## Tuning the volume per atom of TlBiS2 (R-3m) through the pressure

I wanted to find the pressure at which TlBiS2 (R-3m) has a volume per atom of 23.2 Å³ (tolerance 0.1 Å³), so I ran ABINIT with LDA at several settings. Of all the settings, only 0, 2, 4 and 6 GPa are open to me for runs.

My first run, at 0 GPa, gave 25.2 Å³. The value so far was too high. Since pressure lowers the volume per atom, I knew which side to go to, and the next run at 2 GPa gave 24.4 Å³. I was heading the right way but hadn't reached the target, so I tried 4 GPa next. The result was 23.6 Å³. That moved toward the target, though not enough. I continued to 6 GPa and got 23.0 Å³. I could not find a setting within the tolerance. The target, 23.2 Å³, lies between what I got for 4 GPa and for 6 GPa, which are next to each other in the list. 6 GPa is closer, with 23.0 Å³, and linear interpolation suggests the target would be reached near 5.3 GPa.